We want the number of layers at which MoS2 (R3m) has an effective hole mass of 0.588 mₑ, to within 0.010 mₑ. To find it we run non-SCC DFTB+LJ in DFTB+ 25.1 at several settings. The crystal structures were relaxed beforehand with PBE+D3(BJ), not with the method used for these values. Runs are possible only at 1, 2, 3 and 4 layers.

We start at 3 layers and get 0.610 mₑ. We are above the target and do not yet know which way to move. So the next run is at 2 layers, which gives 0.672 mₑ. Since the last step took us further off, the next setting is 4 layers, on the opposite side. It yields 0.585 mₑ. That is within the tolerance, so the search ends here.